Finding a crystal with a specified minimum optical phonon frequency among crystals of space group P3m1

We screen 12 crystals of space group P3m1 for a minimum optical phonon frequency of 140 cm⁻¹, with a tolerance of 4 cm⁻¹. Each calculation uses PBE in SIESTA 5.4.2 and treats a single candidate. Earlier calculations give the volume per atom of each candidate, as listed below.

```
candidate    volume per atom (Å³)
Mg3Zn2CdSe6                  26.8
Zn2HgTe2Se                   29.4
MgGeSbN                      21.8
ZnHgTeSe                     29.5
BaAlSiH                      21.3
HfCuN2                       12.0
NbWCO                        12.9
YScN2                        15.7
MgCdNF                       16.2
AlCuTe2                      28.6
Cd2TeSe                      33.1
AlGa2SbN2                    17.0
```

In earlier results for crystals of space group P3m1, a larger volume per atom usually accompanies a lower minimum optical phonon frequency. Candidates are chosen with this in mind.

The first candidate is Zn2HgTe2Se. Its minimum optical phonon frequency comes out as 23 cm⁻¹. The result undershoots. A smaller volume per atom should help, so we take YScN2 (15.7 Å³). It returns 219 cm⁻¹. We draw a straight line through the last two results. It places the target near a volume per atom of 21.2 Å³. The nearest remaining candidate, BaAlSiH at 21.3 Å³, gives 138 cm⁻¹. This crystal is therefore the one sought, and the search ends.